We determine the biaxial strain in the (001) plane at which HfO2 (P2_1/c) has a density of 10.116 g/cm³. The tolerance is 0.020 g/cm³. Calculations use r2SCAN as implemented in VASP. Calculations are available only at -1.2, 0, +1.2 and +2.4 %.

Our first run uses +2.4 % and returns 9.967 g/cm³. The result to date is too low. The next step follows from the fact that stretching a crystal usually lowers its density. Setting 0 % gives 10.239 g/cm³. Fitting a straight line to the last two points gives roughly +1.1 %. The nearest setting we can use is +1.2 %. It returns 10.106 g/cm³. The search is complete after three runs, as this result lies within the tolerance.

The following table records each run in the sequence in which it was carried out.

| strain (%) | density (g/cm³) |
|---|---|
| 2.4 | 9.967 |
| 0 | 10.239 |
| 1.2 | 10.106 |